Which pressure brings the effective hole mass of SrHfAl2O6 (P4/mmm) to 0.816 mₑ, within 0.003 mₑ? PBEsol calculations in VASP 6.6.1 give the answer. All crystal structures had been relaxed with another method, PBE, before these runs. Runs are possible only at 0, 1.5, 3 and 6 GPa.

A first run at 0 GPa yields 1.855 mₑ. Because the first run already sits at the end of the available range and its result is too high, the search continues on the one remaining side with 3 GPa, which yields 0.822 mₑ. Still short of the target, the search goes further to 6 GPa: 0.814 mₑ. The result is within tolerance, which ends the search after three runs.